# A crystal with the chosen density among crystals that contain molybdenum

Of 12 crystals that contain molybdenum, I want the one whose density is 8.6 g/cm³, within 0.2 g/cm³. Calculations with rSCAN in GPAW are done for one candidate at a time.

Each candidate's mean atomic mass is already available and appears in the table below.

```
candidate,mean atomic mass (u)
TiMo (Cmmm),72
MoP (WC type),63
NaMoS3 (cubic perovskite),43
VMoN2 (P-3m1),44
NiMoSi (half-Heusler),61
TaWMo2 (Heusler),139
RuWMo2 (Heusler),119
VMoGe4 (Pmc2_1),73
Ti2WMoCN (Imm2),67
VMo (CsCl type),73
RuMo (R-3m),99
AlMoN2 (P-3m1),38
```

The choice is guided by earlier results for crystals that contain molybdenum. In these, crystals with a higher mean atomic mass mostly also have a higher density.

I start with AlMoN2, which gives 6.9 g/cm³. Since the value is too low, a higher mean atomic mass is needed. NiMoSi has 61 u and gives 7.0 g/cm³. The value falls short, so I move to VMo, where the mean atomic mass is higher (73 u). It gives 8.5 g/cm³. This is the crystal that was looked for, so the search ends here.